**Adjusting strain along a shortest lattice vector under uniaxial stress in Bi2Te3 (single layer) until the minimum direct gap matches the target**

Using GLLB-SC in GPAW 26.7.0, I vary the strain along a shortest lattice vector under uniaxial stress until the minimum direct gap of Bi2Te3 (single layer) is 2.059 eV to within 0.010 eV. Before these runs, the structures were relaxed with PBEsol. I can only run the calculations at 0, +1, +2 and +3 %.

First setting tried: +3 %. Result: 1.813 eV. My starting point was already at the end of the range, and the result there was too low. That leaves only one direction to go, so the next run was +2 %, which gave 1.901 eV.

The linear estimate from the last two runs is about +0.2 %. I used 0 %, the closest setting, and got 2.058 eV. This is within tolerance, so the search ends after three runs.